The task: find one of 16 films with (110) faces whose ionisation energy is 7.293 eV, within 0.100 eV. We calculate candidates one by one with PBE in SIESTA. All structures are first relaxed with PBEsol. Only then do we compute the values. Earlier work gives us the band gap for all candidates. The table collects them.

| candidate | crystal structure | film | band gap (eV) |
|---|---|---|---|
| NbP(110) | I4_1md | 8.2 Å | 0.00 |
| ZnBe3O4(110) | Amm2 | 3.9 Å | 3.62 |
| GaSb(110) | zinc blende | 4.3 Å | 1.04 |
| Ga2InN3(110) | – | 10 Å, In at the surface | 0.29 |
| ZnSe2(110) | Pa-3 | 6.6 Å | 0.84 |
| GaN(110) | zinc blende | 9.5 Å | 1.69 |
| AlP(110) | – | 10 Å, P at the surface | 0.95 |
| SiCO4(110) | C222_1 | 4.4 Å | 6.33 |
| ZrHfO4(110) | I4_1/a | 5.4 Å | 2.87 |
| LuNbO4(110) | I4_1/amd | 10.1 Å | 3.69 |
| InCuSe2(110) | I-42d | 8.2 Å | 0.82 |
| Mg2ZnSnO4(110) | I4mm | 4.3 Å | 2.11 |
| AlGa2N3(110) | – | 10 Å, Al at the surface | 1.85 |
| Mg2As2O7(110) | C2/m | 15.3 Å | 3.35 |
| ZnSiAs2(110) | I-42d | 7.9 Å | 0.63 |
| Cs2PdF6(110) | Fm-3m | 9.5 Å | 2.00 |

Earlier data on films with (110) faces show a trend. Those with a larger band gap mostly also have a higher ionisation energy. We let this trend guide the search. The search begins with NbP(110), at an ionisation energy of 3.798 eV. The value falls short. We choose LuNbO4(110), whose band gap of 3.69 eV is larger. The calculation yields 7.229 eV. This crystal meets the target. No further calculation is needed.